Finding the strain along [0001] under uniaxial stress that gives WMo2N3 (P-6m2) a wanted mean nearest-neighbour distance

We want the mean nearest-neighbour distance of WMo2N3 (P-6m2) to come to 2.141 Å, within 0.001 Å, by changing the strain along [0001] under uniaxial stress. Calculations with PBEsol in Quantum ESPRESSO show when it does. The choice is limited to -3, -2, -1 and 0 %, the only settings at which runs can be made.

A first run at 0 % gives 2.156 Å. So far the result is too high. We know that stretching a crystal usually moves its atoms apart, so we move to -2 % and get 2.146 Å. From the last two runs, a linear estimate puts the target at about -3.0 %. At -3 %, the nearest available setting, the result is 2.141 Å. The result is within the tolerance, so no more runs are needed. The search took three runs.